We are given 15 crystals that contain phosphorus and need one with a Young's modulus of 46 GPa, to within 5 GPa. Candidates are calculated one by one using MACE-MPA-0 in MACE 0.3.16.

The formation energy of each candidate is known from earlier calculations and is listed in the table below.

| candidate | structure | formation energy (eV/atom) |
|---|---|---|
| GaIn5As4P2 | Pm | -0.25 |
| Mg2SiSnP4 | C2 | -0.39 |
| AlIn2Sb2P | I-4m2 | -0.15 |
| Al5As4P | Cm | -0.51 |
| CuPSe | Pnma | -0.13 |
| Al2In2BiP3 | Pm | -0.17 |
| Ga5As2P2N | R3m | -0.26 |
| ScNiP | half-Heusler | -1.03 |
| AlIn3Sb3P | Pmm2 | -0.15 |
| B6PN5 | Cm | -0.72 |
| Na4Mg4SbP3 | Cm | -0.41 |
| In7As6P | R3m | -0.24 |
| InB3P4 | P-4m2 | -0.16 |
| AlIn5As2P4 | Cm | -0.29 |
| Al8Sb4AsP3 | R3m | -0.31 |

Since earlier results for crystals that contain phosphorus show that a higher formation energy mostly comes with a lower Young's modulus, the formation energy serves as a guide.

We begin with Al8Sb4AsP3 and obtain 76 GPa.

Too high, then. Next is In7As6P, whose formation energy of -0.24 eV/atom is higher, and it yields 57 GPa.

A straight line through the last two results puts the target at a formation energy of about -0.20 eV/atom. Of the remaining candidates, Al2In2BiP3 (-0.17 eV/atom) comes nearest and gives 52 GPa.

To bring the value down, InB3P4 is calculated (formation energy -0.16 eV/atom, higher): 110 GPa.

Contrary to expectation, InB3P4 takes us further from the target, a sign that formation energy is not all that counts. We continue searching. To bring the result down, the search picks a crystal with a higher formation energy: AlIn2Sb2P (-0.15 eV/atom). It gives 59 GPa.

To bring the result down, the search picks a crystal with a higher formation energy: CuPSe (-0.13 eV/atom). It gives 49 GPa.

With this crystal the search ends after six runs.